## Target density of GaAs (zinc blende) and the pressure that yields it

The aim is to find the pressure that brings the density of GaAs (zinc blende) to 5.567 g/cm³, within 0.030 g/cm³. We answer this with PBEsol in Quantum ESPRESSO 7.5. The available settings are limited to 0, 2, 4 and 8 GPa.

At 2 GPa, the first calculation yields 5.434 g/cm³. So far the result is too low. From physics, pressure raises the density. This points to 8 GPa, and the run gives 5.809 g/cm³. A straight line through the last two runs reaches the target at about 4.1 GPa. The nearest available setting is 4 GPa, which gives 5.567 g/cm³. The result meets the target of 5.567 g/cm³ within the tolerance, so the search stops after three runs.

The next table records the complete sequence of runs described in this section, in the order in which we made them.

```
pressure (GPa),density (g/cm³)
2,5.434
8,5.809
4,5.567
```